Our task is to find, among 12 crystals of space group R3m, a crystal with a minimum direct gap of 0.567 eV, within 0.100 eV. Each candidate is calculated in turn with PBE, using Quantum ESPRESSO. The mean atomic mass of each candidate is known beforehand and is listed below.

```
candidate   mean atomic mass (u)
Zn6HgTe7                     106
CdPbSe2                      119
Si4Ge                         37
YSc3InN5                      41
ScAlBi2                      122
Y2Sc2GaN5                     41
Al3InSb4                      85
VAlC2                         25
Sc3InBN5                      33
KNO3                          20
Li2ZrAlBO6                    22
LiCuIBr                       69
```

Our choice is guided by earlier results for crystals of space group R3m, in which a higher mean atomic mass mostly went along with a smaller minimum direct gap.

For the first candidate, Si4Ge, the minimum direct gap comes to 1.196 eV.

As the last result is too high, we pick LiCuIBr, whose mean atomic mass of 69 u is higher, and find 1.189 eV.

Since the result is too high, Zn6HgTe7 comes next. Its mean atomic mass of 106 u is higher. The calculation gives 0.370 eV.

A straight line through the last two results puts the target at a mean atomic mass of about 97 u. Of the crystals left, Al3InSb4 comes nearest, with 85 u, and it gives 0.538 eV.

Since this is within the tolerance of the target, this crystal is the one we were looking for.